# Matching a wanted density of states near the Fermi level within crystals of space group F-43m

Among 9 crystals of space group F-43m, one with a density of states near the Fermi level of 0.20 states/eV per atom, within 0.03 states/eV per atom, is sought. Candidates are calculated one at a time with WC in Quantum ESPRESSO. Values of volume per atom for the candidates, taken from earlier calculations:

| candidate | volume per atom (Å³) |
|---|---|
| LiMgAuSn | 18.233 |
| Li2InPd | 15.787 |
| AlCoCuIr | 12.280 |
| LiMgPtSn | 16.717 |
| Li2InAg | 17.141 |
| MnCoRuSi | 11.814 |
| AlCoAgIr | 13.773 |
| LiMgAgSn | 18.535 |
| CuAgPdSb | 16.467 |

For crystals of space group F-43m, earlier results link a larger volume per atom mostly to a lower density of states near the Fermi level. The search uses this to choose candidates.

Li2InPd comes first and gives 0.37 states/eV per atom.

The result is too high, so Li2InAg follows, with a larger volume per atom of 17.141 Å³. It yields 0.32 states/eV per atom.

This is too high, so a crystal with a larger volume per atom comes next: LiMgAuSn, with 18.233 Å³. It gives 0.18 states/eV per atom.

With the result inside the tolerance of the target, this crystal is the one sought. The search took three runs.